**Locating a required maximum zone-centre phonon frequency without LO shift among crystals that contain lead**

Calculations with r2SCAN+rVV10 in the unnamed plane-wave code are used to find which of 13 crystals that contain lead has a maximum zone-centre phonon frequency without LO shift of 780.4 cm⁻¹ to within 40.0 cm⁻¹, treating one candidate at a time.

The table below lists the mean nearest-neighbour distance of each candidate, as obtained in earlier calculations.

<table>
<tr><th>candidate</th><th>mean nearest-neighbour distance (Å)</th></tr>
<tr><td>YTaPb2O6 (Amm2)</td><td>2.0448</td></tr>
<tr><td>TaInPb2O6 (P4/mmm)</td><td>2.1488</td></tr>
<tr><td>ZnPb3O4 (P4/mmm)</td><td>2.1766</td></tr>
<tr><td>Pb2SeS (P4/nmm)</td><td>2.9765</td></tr>
<tr><td>HgPbI4 (R-3m)</td><td>3.1314</td></tr>
<tr><td>PbI2 (R-3m)</td><td>3.2357</td></tr>
<tr><td>BePbS2 (I4/mcm)</td><td>2.3874</td></tr>
<tr><td>PbSbS2Br (C2/m)</td><td>2.7153</td></tr>
<tr><td>Pb3BPO3 (P6_3/mmc)</td><td>2.0347</td></tr>
<tr><td>CoPbH3 (Cmcm)</td><td>1.4809</td></tr>
<tr><td>PbS (rock salt)</td><td>2.9707</td></tr>
<tr><td>Ba2TiPbO6 (P4mm)</td><td>2.1402</td></tr>
<tr><td>MgPb3O4 (P4/mmm)</td><td>2.2251</td></tr>
</table>

For crystals that contain lead, the maximum zone-centre phonon frequency without LO shift is mostly lower where the mean nearest-neighbour distance is larger, according to earlier results. This relation informs the selection.

The search starts with Ba2TiPbO6, for which the calculation gives 730.7 cm⁻¹. This is below the target, so a crystal with a smaller mean nearest-neighbour distance is taken next. The choice is Pb3BPO3, whose mean nearest-neighbour distance is 2.0347 Å, and it gives 1197.9 cm⁻¹. The result lies above the target. Moving to a larger mean nearest-neighbour distance, the next candidate is YTaPb2O6 (2.0448 Å), which gives 796.2 cm⁻¹. This lies within the tolerance, and the crystal is accordingly the one being looked for.